**Selection of films with (110) faces by ionisation energy**

The aim is to identify, among 12 films with (110) faces, a crystal whose ionisation energy is 5.98 eV within 0.10 eV. Calculations with PBE in VASP are performed on one candidate at a time.

Earlier calculations provide the mean nearest-neighbour distance of each candidate, as listed in the following table.

| candidate | crystal structure | film | mean nearest-neighbour distance (Å) |
|---|---|---|---|
| Li2O(110) | antifluorite | 11.5 Å | 1.967 |
| GaSb(110) | zinc blende | 4.4 Å | 2.647 |
| Mg2Si(110) | antifluorite | 9.0 Å | 2.709 |
| MgCdO2(110) | P4/mmm | 9.2 Å | 2.195 |
| InAgS2(110) | I-42d | 4.2 Å | 2.436 |
| FeSbO4(110) | – | 7 Å, O at the surface | 1.915 |
| TiO2(110) | I4_1/amd | 4.0 Å | 1.836 |
| YScN2(110) | P4/mmm | 14.2 Å | 2.273 |
| TiSnS4(110) | Imma | 5.1 Å | 2.366 |
| ZrTiO4(110) | Pmc2_1 | 7.2 Å | 1.884 |
| NbNO(110) | I4_1md | 7.0 Å | 1.883 |
| ScAl2GaN4(110) | P4mm | 6.4 Å | 2.021 |

Earlier results for films with (110) faces show that those with a larger mean nearest-neighbour distance mostly have a lower ionisation energy, and this tendency guides the choice of candidates.

The first calculation concerns Li2O(110) and yields an ionisation energy of 4.87 eV.

Since the value falls short of the target, the search turns to a crystal with a smaller mean nearest-neighbour distance, namely TiO2(110) (1.836 Å). The result is 6.02 eV.

This crystal is therefore the one sought, and the search concludes.